One candidate at a time, PET-OMAD-S calculations in UPET give the linear thermal expansion coefficient at 300 K of 11 crystals with the hcp structure, until one reaches 12.68 ×10⁻⁶/K within 1.00 ×10⁻⁶/K. The candidates and their shear moduli, as found in earlier calculations, are these:

```
candidate  shear modulus (GPa)
Na                         2.7
Tc                       103.5
Be                       133.7
Y                         21.5
Zr                        28.7
Ru                       191.7
Pb                         7.5
Ag                        40.9
Ir                       178.5
Lu                        27.2
Ba                         4.4
```

Previous work on crystals with the hcp structure shows that their shear moduli and linear thermal expansion coefficients at 300 K mostly move in opposite directions, which guides the selection. We begin with Ba. Its linear thermal expansion coefficient at 300 K comes out as 22.24 ×10⁻⁶/K. This is too high, so a crystal with a higher shear modulus is next: Ag, with 40.9 GPa. It gives 12.43 ×10⁻⁶/K. With a value this close to the target of 12.68 ×10⁻⁶/K, this crystal is the answer, found after two runs.